To find the biaxial strain in the (10-10) plane at which InAgO2 (R-3m) has a volume per atom of 14.321 Å³ (within 0.030 Å³), I ran a series of PET-OMAD-S calculations with UPET. The choice is restricted to -3.6, -2.4, -1.2 and 0 %, since those are the only settings at which runs can be made.

The first run, at 0 %, gives 14.677 Å³. At this point the result is too high. We know that stretching a crystal usually gives it more volume, so the search moves to -1.2 %, and that run gives 14.494 Å³.

A linear estimate from the last two results points to roughly -2.3 %. Running at -2.4 %, the nearest setting to that, gives 14.315 Å³. That is within the tolerance of the target, so the search stops here.